This search looks for a density of states near the Fermi level of 0.38 states/eV per atom, within 0.03 states/eV per atom, among 12 crystals that contain niobium, calculating one candidate at a time with r2SCAN in the unnamed code.

The table lists the known mean atomic mass of each candidate.

| candidate | structure | mean atomic mass (u) |
|---|---|---|
| Hf2NbCN2 | P-3m1 | 82 |
| Zr2Nb4C3 | C2/m | 66 |
| NbVMo2 | F-43m | 84 |
| NbMo2CN2 | I4mm | 54 |
| TaNb2CN2 | P-6m2 | 68 |
| NbP | Cmcm | 62 |
| NbN | wurtzite | 53 |
| Nb2PtIrMo4 | Pm | 120 |
| TaNbCoRu5 | Immm | 105 |
| NbB2 | I4_1/amd | 38 |
| Hf2NbO6 | P-3m1 | 61 |
| NbRuO4 | Cmmm | 43 |

For crystals that contain niobium, earlier results show mean atomic mass and density of states near the Fermi level mostly rising together. A higher mean atomic mass therefore points to a higher density of states near the Fermi level. The first candidate is NbMo2CN2, with a density of states near the Fermi level of 0.53 states/eV per atom. The value exceeds the target, which points to a lower mean atomic mass. NbRuO4, with 43 u, gives 0.36 states/eV per atom. With this result, the crystal sought is found after two runs.